**Finding the share of Hf replaced by V at which HfC (rock salt) reaches a target mean nearest-neighbour distance**

The question addressed here is the share of Hf replaced by V needed for the mean nearest-neighbour distance of HfC (rock salt) to reach 2.1975 Å within 0.0100 Å. It is answered by PBEsol calculations run in GPAW 26.7.0. Calculations are available only at 0, 33.3, 66.7 and 100 %.

The first run, at 66.7 %, gives 2.1090 Å. This is too low, and a single run does not show which direction raises it, so a second run is made at 33.3 %. It gives 2.2013 Å. With this result inside the tolerance, the search is complete.